# Tuning the band gap of Al2GaN3 (Cm) through the strain along [100] under uniaxial stress

We searched for the strain along [100] under uniaxial stress that gave Al2GaN3 (Cm) a band gap of 3.208 eV, within 0.010 eV. The calculations used PBE+D4 in CP2K 2026.2. Before these calculations, the structures were relaxed with PBE. We could run the calculations at 0, +1, +2 and +3 % and at no other settings.

A first run at 0 % came out at 3.233 eV.

The first run had used the setting at one end of the range. Its result was too high. Only settings on one side were left. The next was +2 %. It gave 3.088 eV.

The runs at 0 % and +2 % bracketed the target. The next run was at +1 %, in between. It gave 3.163 eV.

The target of 3.208 eV fell between the results for 0 % and +1 %. These were neighbours among the settings. Neither came within the tolerance. The search found no setting. The nearest result was 3.233 eV, for 0 %. A linear estimate put the target at about +0.4 %.